For Ta3NbO10 (Pmm2), we look for the biaxial strain in the (001) plane that gives a density of 7.539 g/cm³, to within 0.008 g/cm³. Each run is a PET-MAD-S 1.6 calculation in UPET 0.3.1. The choice is restricted to 0, +0.5, +1 and +1.5 %, since these are the only settings at which a run can be made.

The first run, at 0 %, gives 7.595 g/cm³.

So far the value is too high. Physics gives a clear hint here: stretching a crystal usually lowers its density. Following that hint, we move to +0.5 % and obtain 7.544 g/cm³. This is within the tolerance, and the search ends here after two runs.